Matching a wanted elastic constant C12 within crystals of three elements

Which of 12 crystals of three elements has an elastic constant C12 of 44.7 GPa, within 4.0 GPa? Candidates are calculated one at a time, using PET-OMat-S in UPET.

The table lists the volume per atom for each candidate. The values come from earlier calculations.

| candidate | structure | volume per atom (Å³) |
|---|---|---|
| NbMo5N6 | P-3m1 | 10.219 |
| Ga2TeS | R-3m | 22.255 |
| Ti4Ni7Ge6 | Im-3m | 13.509 |
| Al5InP6 | P3m1 | 21.728 |
| Ge2TeS | P4/mmm | 24.023 |
| NbAlCo2 | P4/mmm | 12.924 |
| Ga6CoCu | P-6m2 | 16.045 |
| FeCo3Ni | R3m | 10.996 |
| Ca3SeC | Pm-3m | 24.254 |
| TiIn3C3 | P6_3/mmc | 15.541 |
| TaNbRu2 | P4/mmm | 16.173 |
| NiAg2Ru | P4/mmm | 14.962 |

For crystals of three elements, volume per atom and elastic constant C12 tend to move in opposite directions. Earlier results show a larger volume per atom mostly paired with a lower elastic constant C12. This steers the choice.

1. First up: TiIn3C3, with a calculated elastic constant C12 of 123.4 GPa.
2. The value lies above the target. A candidate with a larger volume per atom is needed. Ga2TeS, at 22.255 Å³, gives 42.2 GPa.

This is the crystal sought. The search ends after two runs.